The task is to find the share of Mo replaced by Nb for which the density of Mo (bcc) equals 9.350 g/cm³, allowing 0.080 g/cm³. Runs are done with PBE in VASP 6.6.1. Only 0, 25, 50, 75 and 100 % can be run, and nothing else is available.

At 0 % the result is 10.076 g/cm³. An end setting was used first and its value is too high. Only one side is left to search, and 25 % comes next, with 9.709 g/cm³. A straight line through the last two runs reaches the target at about 49 %. Nearest available setting is 50 %, which gives 9.332 g/cm³. That meets the target of 9.350 g/cm³ within tolerance. No further runs needed.